Search among crystals of space group Cm for a target Young's modulus

A crystal with a Young's modulus of 52.94 GPa, within 1.00 GPa, is sought among 12 crystals of space group Cm. One candidate at a time is calculated with Stillinger-Weber in LAMMPS 22 Jul 2025.

We list the volume per atom of the candidates in the table below. The values are taken from earlier calculations.

```
candidate      volume per atom (Å³)
CdHg4Te4S                     31.78
Cd6TeSe5                      28.66
Zn6Te5S                       26.82
Zn3CdHg2Se3S3                 23.71
ZnCd4Se4S                     26.00
ZnCd2HgTe4                    32.42
Zn3Hg3Te4Se2                  28.88
Zn3Te2S                       25.45
Zn2Cd3HgSe6                   26.02
Zn7Hg2Te6S3                   26.50
Zn3CdHgTe5                    30.45
ZnHg3Te2SeS                   28.38
```

We rely on a trend found in earlier results for crystals of space group Cm. A larger volume per atom there mostly comes with a lower Young's modulus. This trend informs which candidate to try.

1. Starting with Zn6Te5S, the result is 67.77 GPa.
2. The result is above the target. A larger volume per atom is chosen next: Zn3Hg3Te4Se2, with 28.88 Å³, which gives 52.63 GPa.

With 52.63 GPa, Zn3Hg3Te4Se2 meets the target of 52.94 GPa. The search took two runs.